The aim is to identify, among 14 crystals of space group Pm-3m that contain carbon, one with a Young's modulus of 266.1 GPa within 10.0 GPa. The candidates are calculated one after the other with PBEsol in Quantum ESPRESSO. The formation energy of each candidate is known from earlier calculations and is listed in the table below.

| candidate | formation energy (eV/atom) |
|---|---|
| Hf4CN3 | −1.7570 |
| Ti3AlC | −0.6482 |
| Ti3TaC4 | −0.9361 |
| Ti3NbC4 | −0.8825 |
| V4C3N | −0.7078 |
| Zr3HfCN3 | −1.7390 |
| Sc3AlC | −0.6311 |
| Hf3TiC4 | −0.9482 |
| Zr3TaC4 | −0.8949 |
| HfTi3CN3 | −1.7157 |
| ZnNi3C | −0.0889 |
| Ti3CdC | −0.5169 |
| La3InC | −0.3159 |
| HfTa3C4 | −0.7815 |

In earlier results for crystals of space group Pm-3m that contain carbon, the Young's modulus mostly falls as the formation energy rises, a higher formation energy going with a lower Young's modulus. This trend guides the selection.

1. The first candidate is HfTi3CN3, for which a Young's modulus of 497.2 GPa is obtained.
2. Since the value exceeds the target, a candidate with a higher formation energy is chosen, namely Ti3TaC4 (−0.9361 eV/atom). The calculation yields 498.6 GPa.
3. Against the expectation from the rule of thumb, the value for Ti3TaC4 lies further from the target. It follows that the formation energy is not all that matters, and further candidates are examined. A crystal with a higher formation energy is needed because the last value is too high. The choice falls on ZnNi3C (formation energy −0.0889 eV/atom), which gives 185.5 GPa.
4. A straight line through the last two points meets the target at a formation energy of about −0.3070 eV/atom. The candidate nearest to this among those left is La3InC (−0.3159 eV/atom), which gives 91.6 GPa.
5. The calculation for La3InC leads away from the target, contrary to the rule of thumb. Other factors besides the formation energy must be involved, and the search is resumed. A crystal with a lower formation energy is needed because the last value is too low. The choice falls on Ti3NbC4 (formation energy −0.8825 eV/atom), which gives 492.7 GPa.
6. A straight line through the last two results places the target at a formation energy of about −0.5624 eV/atom. Of the candidates left, Ti3CdC comes nearest, with −0.5169 eV/atom, and it gives 266.4 GPa.

With this, the crystal that was sought has been found.